### Choosing biaxial strain in the (001) plane to set the density of Cr3GaB4 (Pmmm)

Using PBEsol in Quantum ESPRESSO, I look for the biaxial strain in the (001) plane at which Cr3GaB4 (Pmmm) reaches a density of 6.34 g/cm³, within 0.01 g/cm³. Runs are available at 0, +1.2, +2.4 and +3.6 % and at no other settings.

Starting at 0 %, I get 6.54 g/cm³.

So far the result is too high. Because stretching a crystal usually lowers its density, the next run used +2.4 %. It gives 6.34 g/cm³. This result lies within the tolerance of the target, and I stop after two runs.